Using rev-vdW-DF2 in CP2K 2026.2, we looked for the biaxial strain in the (001) plane at which the mean nearest-neighbour distance of HfSnSeS3 (Cm) equals 2.579 Å to within 0.001 Å. Only the settings -2, -1, 0, +1 and +2 % are available for runs, so the search is limited to these.

At 0 %, the first calculation yields 2.581 Å.

Our current value is too high. Physics points the way here: stretching a crystal usually moves its atoms apart. Following that, we moved to -2 % and obtained 2.567 Å.

The target now lies between the results at -2 % and 0 %, so the next run is at -1 %, between the two. It gives 2.576 Å.

We have to stop here without a match. The settings -1 % and 0 % sit next to each other, and their results bracket the target of 2.579 Å, but both miss it by more than the tolerance allows. The better one is 0 %, at 2.581 Å, and a straight line between them crosses the target near -0.4 %.